Finding the pressure that gives AgCl (rock salt) the wanted mean nearest-neighbour distance

For AgCl (rock salt), we search for the pressure that gives a mean nearest-neighbour distance of 2.670 Å within 0.004 Å, calculating each setting with PBEsol in Quantum ESPRESSO. Keep in mind that calculations are available only at 0, 2, 4 and 6 GPa, so the answer has to be one of these settings.

At 0 GPa, the first calculation yields 2.724 Å. So far the result is too high. Recall that pressure usually brings the atoms closer together. Following that, we try 2 GPa next and obtain 2.695 Å. Drawing a straight line through the last two results, we expect the target at about 3.7 GPa. The nearest setting we can use is 4 GPa, and it gives 2.670 Å. The result lies within the tolerance, and we are done.